**Screening crystals with the Heusler structure for a given effective hole mass**

The effective hole mass of 10 crystals with the Heusler structure is calculated one candidate after another with r2SCAN in GPAW, until one is within 0.008 mₑ of 0.175 mₑ. For each candidate, the minimum direct gap is already known from earlier calculations and is shown in the table.

```
candidate,minimum direct gap (eV)
CsNa2Sb,1.4
Ba2AgSb,0.8
CsNa2Bi,0.7
Ca2AuN,0.8
NaLi2Bi,1.1
NaLi2Sb,2.4
NaLi2As,2.3
CsNa2As,1.2
CsNa2P,1.5
NaLi2P,3.0
```

For crystals with the Heusler structure, earlier results indicate that the effective hole mass is mostly larger when the minimum direct gap is larger. This rule guided the next choice. Starting with NaLi2Sb, the calculated effective hole mass is 0.275 mₑ. The result is too high, so a crystal with a smaller minimum direct gap is chosen next: CsNa2P, with 1.5 eV. It gives 0.374 mₑ. Contrary to the rule of thumb, CsNa2P gives a value further from the target, so minimum direct gap is not the only factor. Because the result is too high, CsNa2Bi is calculated next, as its minimum direct gap of 0.7 eV is smaller. It gives 0.177 mₑ. The result matches the target of 0.175 mₑ, so this is the crystal sought. The search took three runs.